Among 15 crystals that contain lead, one is wanted with a mean nearest-neighbour distance of 2.510 Å, give or take 0.040 Å. The mean nearest-neighbour distance comes from PBE calculations in VASP, run for one candidate at a time.

Each candidate's mean atomic mass is already available, as listed here.

```
candidate   structure  mean atomic mass (u)
SnPb2Se3         Immm                128.34
Li2InPb        I4/mmm                 83.97
SnPb3           P-4m2                185.08
Cd6PbS7           R3m                 79.01
MgPb2SeS2        Immm                 96.97
SrPb2Cl6       I4/mmm                 79.41
ZnPb3S4          R-3m                101.90
ZnPb2Se3       I4/mmm                119.45
BaZr2PbO6        Amm2                 62.30
HgPbSe2         P-4m2                141.43
MgZn3Pb2S6     P4/mmm                 68.93
CuPbP2          I-42d                 83.17
MgTi2PbO6        I4mm                 42.32
SrZrTiPbO6       Pmm2                 52.99
Si11Pb           P3m1                 43.01
```

For crystals that contain lead, earlier results point to a simple pattern: the mean atomic mass and the mean nearest-neighbour distance tend to rise together. A higher mean atomic mass mostly means a larger mean nearest-neighbour distance, and the choice follows from that.

The search starts with MgPb2SeS2, which gives 2.828 Å. That is too high, so the next candidate has a lower mean atomic mass: BaZr2PbO6, with 62.30 u. It gives 2.193 Å. A linear estimate from the last two results points to a mean atomic mass of about 79.61 u. SrPb2Cl6, at 79.41 u, is the nearest of those left, and its result is 2.791 Å. A straight line through the last two results puts the target at a mean atomic mass of about 71.37 u. Of the candidates left, MgZn3Pb2S6 comes nearest, at 68.93 u, and gives 2.532 Å. That matches 2.510 Å within the tolerance, so this crystal is the one sought, found after four runs.